### Biaxial strain in the (11-20) plane as a handle on the minimum direct gap of Hf2Si3C5 (P3m1)

The question here is which biaxial strain in the (11-20) plane brings the minimum direct gap of Hf2Si3C5 (P3m1) to 1.906 eV, with a tolerance of 0.020 eV. The runs were done with HSE06@PBE in GPAW 26.7.0. All calculations start from structures relaxed with PBEsol. Only the settings 0, +1, +2 and +3 % are available for runs.

We start at 0 % and obtain 2.110 eV. Since the first run already used a setting at the edge of the range and gave too high a value, only one direction is left. The run with +2 % gives 1.968 eV. A straight line through the two latest results hits the target at about +2.9 %. The closest setting is +3 %, with a result of 1.858 eV. Neither +2 % nor +3 % gives a result within the tolerance, although the target of 1.906 eV lies between them and no setting lies between the two. Of these, +3 % is closest, with 1.858 eV. Drawing a straight line between the two results, the target would be reached at about +2.6 %.

Here is the full list of runs, kept in the order in which they were made.

| strain (%) | minimum direct gap (eV) |
|---|---|
| 0 | 2.110 |
| 2 | 1.968 |
| 3 | 1.858 |